We look for the share of Te replaced by Se that brings the volume per atom of Ge2BiSbTe5 (Cm) to 27.8 Å³, to within 0.2 Å³, with PBEsol calculations run in GPAW 26.7.0. You can run the calculation at 0, 20, 60, 80 and 100 %, but at no other setting.

The run at 20 % comes first and returns 29.7 Å³.

The value is too high, and with only one run the direction is open, so a second run is made at 60 %. Result: 27.9 Å³.

The result is close enough to 27.8 Å³, and the search ends here.